For Zr4Al3C6 (P6_3/mmc), the aim is a density of 5.386 g/cm³, within 0.008 g/cm³, and the quantity to be varied is the strain along [0001] under uniaxial stress. The calculations were carried out at the MACE-MPA-0 level in MACE. Calculations are, however, available only at -3, -1.5, 0, +1.5 and +3 %, so the answer must be drawn from these settings alone.

A first calculation at 0 % produces 5.315 g/cm³. −3 % is the setting taken next. The reasoning is straightforward: the value is at present too low, and stretching a crystal usually lowers its density. At −3 % the calculation gives 5.401 g/cm³. Since −3 % and 0 % bracket the target, −1.5 %, lying between them, is tried next and yields 5.359 g/cm³. The available settings do not permit the target to be met. The results for −3 % and −1.5 %, which are neighbours, lie on either side of 5.386 g/cm³, yet each misses it by more than the tolerance. −3 % gives the closest value, 5.401 g/cm³. A straight line between the two results crosses the target at around −2.5 %.